This search goes through 11 crystals of three elements looking for a band gap of 2.1 eV, within 0.1 eV. We run PBEsol in GPAW on one candidate at a time. The crystal structures were relaxed beforehand with LDA. Below is the mean atomic mass for every candidate, known before the search starts.

```
candidate,structure,mean atomic mass (u)
Ir3RuO8,C2/m,67
NbVO4,P-4m2,35
GaSbO4,P3_121,43
ZrTiO4,Pc,34
Ta3WC4,C2/c,97
K2PtS2,Immm,67
K2Sn2Se5,C2/c,79
NbCuO3,R-3c,41
Hg2AsCl,R3m,128
Ni3PtGe4,Pmc2_1,83
Sc2Si2O7,C2/m,23
```

For crystals of three elements, past results suggest that a smaller band gap usually comes with a higher mean atomic mass. We pick candidates with that in mind.

We began with K2PtS2, whose band gap comes out at 1.2 eV. To bring the value up to the target, we chose a crystal with a lower mean atomic mass, namely GaSbO4 at 43 u. The result is 2.1 eV. So this is the crystal we were looking for, and the search ends after two runs.